The target was a minimum direct gap of 1.545 eV for Si4SnC5 (Cm), within 0.007 eV, reached by varying the strain along [010] under uniaxial stress. The calculations used optB88-vdW in CP2K. The crystal structures had been relaxed with PBEsol before these calculations. Runs were possible only at -1, -0.5, 0, +0.5 and +1 %.

Run 1 was made at 0 % and gave 1.480 eV. The value was below the target. With a single run the direction was unknown, so a second run followed at +0.5 %, giving 1.513 eV. A straight line through the last two runs reached the target at about +0.98 %. The nearest available setting, +1 %, gave 1.544 eV. As this lay within the tolerance, the search stopped here, having used three runs.